At what biaxial strain in the (10-10) plane does the strain normal to the plane of LiNbO2 (P6_3/mmc) come to -0.4 %, within 0.1 %? To answer this, we carried out PET-OMat-S+D3(BJ) calculations with UPET. Runs could be performed only at -2, -1, +1 and +2 %.

Starting at -1 %, we obtain 0.4 %. At this point the value is too high. It is known that a crystal that is stretched in a plane usually gets thinner across it. Following this, we chose +2 %, which gives -0.9 %. The linear estimate based on the last two runs is about +0.8 %. At +1 %, the nearest setting available, the result is -0.4 %. The result falls within the tolerance, which completes the search after three runs.